# Choosing from crystals of space group R3 on the basis of band gap

Which of 11 crystals of space group R3 has a band gap of 4.075 eV, within 0.200 eV? The band gap is calculated for one candidate at a time with LDA in the unnamed code.

The following table gives, for each candidate, the formation energy as found in earlier calculations.

| candidate | formation energy (eV/atom) |
|---|---|
| Ga2In2Sb3F3 | -0.91 |
| Co3PdSi4 | -0.63 |
| YSc2AlO6 | -3.70 |
| Pt3Se4S2 | -0.46 |
| Ga2In2As3F3 | -0.87 |
| Si11Sn | 0.05 |
| Sc2AlInO6 | -3.23 |
| Ga2In2N3F3 | -1.21 |
| ScGaIn2O6 | -2.42 |
| NaTaNbCuO6 | -2.54 |
| Co3Si4Ge | -0.16 |

Earlier results for crystals of space group R3 show that those with a higher formation energy mostly have a smaller band gap. This guides the choice of candidate.

For Ga2In2As3F3, the first candidate, the band gap comes out at 0.000 eV. The value lies below the target, so YSc2AlO6, whose formation energy of -3.70 eV/atom is lower, is calculated next, giving 4.409 eV. A linear estimate from the last two results places the target near a formation energy of -3.49 eV/atom. The closest remaining candidate is Sc2AlInO6, at -3.23 eV/atom, which yields 3.691 eV. The search ended without a match. On the results so far and the rule that guided the search, the wanted crystal should have a formation energy between -3.70 eV/atom and -3.23 eV/atom, but none of the untried candidates falls within that range. The closest result was that of YSc2AlO6, at 4.409 eV.